**The formation energy of crystals of space group Cmmm and a search for a chosen value**

Among 12 crystals of space group Cmmm, I searched for the one whose formation energy is −0.4137 eV/atom, with a tolerance of 0.1000 eV/atom. I calculated the formation energy for each candidate in turn using PBEsol in the unnamed plane-wave code.

Before calculating anything, I listed the known mean atomic mass of every candidate.

| candidate | mean atomic mass (u) |
|---|---|
| NbPO4 | 31 |
| ZrSiO4 | 31 |
| AlMoO4 | 31 |
| MgZrInNi2 | 70 |
| W2MoS9 | 63 |
| ZrSnO4 | 46 |
| ZrGeO4 | 38 |
| ZrTiN | 51 |
| YSc4GaN6 | 35 |
| Zr3HfN4 | 64 |
| ScTaO4 | 48 |
| TaWSi4 | 80 |

Among crystals of space group Cmmm, a higher mean atomic mass mostly goes with a higher formation energy, according to earlier results. This helped me decide which candidate to try.

1. My first calculation was for Zr3HfN4, with a result of −1.9228 eV/atom.
2. To bring the result up, I went to TaWSi4, which has a higher mean atomic mass (80 u). Its result was −0.4794 eV/atom.

This crystal is the one I was looking for, so the search ended there.